### Search among crystals that contain silver for a crystal with the wanted formation energy

The question is which of 14 crystals that contain silver has a formation energy of −0.37 eV/atom, to within 0.05 eV/atom. The formation energy is calculated for one candidate at a time with MACE-MPA-0+D3(BJ) in MACE 0.3.16.

From earlier work, the mean nearest-neighbour distance of each candidate is as follows.

| candidate | structure | mean nearest-neighbour distance (Å) |
|---|---|---|
| In2CuAgSe4 | I-4 | 2.4907 |
| InAgI2Br2 | P2/m | 2.7829 |
| Li2AgCl3 | Immm | 2.5316 |
| NaAg2PS4 | P-42c | 2.2552 |
| YAgH4O4 | P2/m | 1.2530 |
| NbAg3Se4 | P-43m | 2.5451 |
| ScAgSeO | I4_1md | 2.2311 |
| CdAgPO4 | Cmcm | 1.7682 |
| NaAgO | I4/mmm | 2.1627 |
| MgAg2GeS4 | Aem2 | 2.3232 |
| ZnAg2SiS4 | Pc | 2.2492 |
| Li7Ag2N3 | R-3m | 2.0306 |
| K2Ag2SiGeO6 | C2 | 1.9501 |
| Y2ScAg3O6 | C2/m | 2.1217 |

Earlier results for crystals that contain silver show that those with a larger mean nearest-neighbour distance mostly have a higher formation energy, which guides the choice here.

Starting with MgAg2GeS4: −0.59 eV/atom.

Too low. Moving to a larger mean nearest-neighbour distance, we try In2CuAgSe4 (2.4907 Å), which gives −0.40 eV/atom.

This is the crystal we were looking for, so the search stops here.